Finding the pressure that gives VMoN2 (P4/mmm) a chosen Fermi velocity

The aim was to find the pressure that brings the Fermi velocity of VMoN2 (P4/mmm) to 4.45 ×10⁵ m/s, within 0.02 ×10⁵ m/s. I calculated it with PBEsol in GPAW. Calculations are possible at 0, 5, 10 and 20 GPa only, and at no other setting.

The first run, at 0 GPa, gives 4.37 ×10⁵ m/s.

My first run used a setting at one end of the range, and its value came out too low. That leaves only the settings on one side, so I ran 10 GPa next. It gives 4.54 ×10⁵ m/s.

A straight line through the two latest runs points to about 4.7 GPa. The nearest available setting is 5 GPa, where I obtained 4.46 ×10⁵ m/s.

That result lies close enough to the target of 4.45 ×10⁵ m/s, and the search stops after three runs.